I searched for the thickness of a film with (0001) faces that gives Al2O3 (R-3c) an electron affinity of 2.09 eV, accepting a deviation of 0.01 eV. All runs used LDA with GPAW. These values refer to structures relaxed beforehand with PBE. The available settings are limited to 6.6, 8.7, 10.9 and 13.1 Å, so the answer has to be taken from among these.

At 6.6 Å, the calculation gives 2.30 eV. With the first run at the end of the available range giving a value that is too high, all remaining settings lie on one side of it. Of these, 10.9 Å is tried next and gives 2.09 eV. With the result inside the tolerance, the search stops at this point.